# The volume per atom of TiAlBi2O6 (P4/mmm) as a function of pressure

Using PBEsol in SIESTA 5.4.2, I searched for the pressure that brings the volume per atom of TiAlBi2O6 (P4/mmm) to 11.426 Å³, within 0.020 Å³. The available settings are 0, 1.5, 3 and 6 GPa. No runs are possible between or beyond these values.

I began with a run at 0 GPa and got 11.504 Å³. The value so far is too high. Since pressure lowers the volume per atom, I moved to 3 GPa, which gave 11.333 Å³. Following a straight line through the last two runs leads to about 1.4 GPa. The nearest available setting, 1.5 GPa, gave 11.416 Å³. Since this lies within the tolerance, no further runs were needed. The search took three runs in total.